Matching a target band gap within a set of crystals of four elements

Which of 11 crystals of four elements has a band gap of 4.83 eV, to within 0.10 eV? To answer this, the band gap is calculated candidate by candidate with PBE, using CP2K. The crystal structures were taken from an earlier relaxation with r2SCAN. The following table lists the mean atomic mass of each candidate, which is already known.

```json
[
  {"candidate": "ZrHf2TiO8 (P2)", "mean atomic mass (u)": 52.0},
  {"candidate": "SbAsTe2Se (Imm2)", "mean atomic mass (u)": 106.2},
  {"candidate": "YGaBN3 (P3m1)", "mean atomic mass (u)": 35.2},
  {"candidate": "Ti3NbSi2Ge2 (Pmm2)", "mean atomic mass (u)": 54.7},
  {"candidate": "ZrTa3Nb2N3 (Cm)", "mean atomic mass (u)": 95.8},
  {"candidate": "ZrHfAl4O10 (Amm2)", "mean atomic mass (u)": 33.6},
  {"candidate": "Sr2NiWO6 (I4/m)", "mean atomic mass (u)": 51.4},
  {"candidate": "Ta2NbVN4 (P3m1)", "mean atomic mass (u)": 70.2},
  {"candidate": "MgZnCdO3 (Cm)", "mean atomic mass (u)": 41.7},
  {"candidate": "Hf2TiNbN4 (P2/m)", "mean atomic mass (u)": 69.2},
  {"candidate": "Sr3HfTi2O9 (P4/mmm)", "mean atomic mass (u)": 45.4}
]
```

Since earlier results for crystals of four elements show a smaller band gap mostly accompanying a higher mean atomic mass, this relation serves as a guide in the search.

For Sr3HfTi2O9, with which the search opens, the result is 1.79 eV. This is too low, so the next candidate should have a lower mean atomic mass. We choose ZrHfAl4O10, whose mean atomic mass is 33.6 u, and obtain 4.89 eV. Since the value falls inside the tolerance, the search ends here with this crystal as the one sought.